# Determination of the biaxial strain in the (11-20) plane at which Bi2TeSe2 (R-3m) attains a given volume per atom

For Bi2TeSe2 (R-3m), the volume per atom depends on the biaxial strain in the (11-20) plane. The aim is to find the setting that gives 32.35 Å³ within a tolerance of 0.10 Å³, and HSE06+D3 calculations in VASP 6.6.1 are used for this. Only a limited set of settings is available for the calculations, namely 0, +1.5, +3 and +4.5 %.

A first run is made at 0 %, and a value of 30.93 Å³ is obtained. The next setting is fixed by the observation that stretching a crystal usually gives it more volume. As the present value is too low, the run is made at +1.5 %. It gives 31.65 Å³. From a linear estimate based on the last two results, the target should be reached near +3.0 %. The run is therefore made at +3 %, the closest setting available, and 32.41 Å³ is obtained. The required value, 32.35 Å³, is reproduced within the tolerance, and the search is concluded.